# Finding the biaxial strain in its plane that gives BiSbSe3 (single layer) a specified minimum direct gap

For BiSbSe3 (single layer), the biaxial strain in its plane is sought at which the minimum direct gap equals 0.984 eV within a tolerance of 0.007 eV. The calculations are done with PBEsol in VASP 6.6.1. Only the settings -2, -1, 0, +1 and +2 % are available for the runs.

The initial calculation at 0 % yields 1.020 eV.

This exceeds the target. To learn which way to go, a second run is made at +1 %, which gives 0.986 eV. The target is thus met within the tolerance, and the search concludes after two runs.